## Tuning the minimum direct gap of ZnTe (zinc blende) by thickness of a film with (110) faces

This memo reports a search for the thickness of a film with (110) faces at which ZnTe (zinc blende) has a minimum direct gap of 2.42 eV, to within 0.04 eV. All runs use LDA in CP2K 2026.2. Runs are available only at 4.3, 8.6, 12.8 and 17.1 Å.

Starting at 12.8 Å yields 1.79 eV. Too low. With only one point the direction is unclear, so 4.3 Å was tried next, giving 2.42 eV. This lies within tolerance of the target of 2.42 eV, and the search ends after two runs.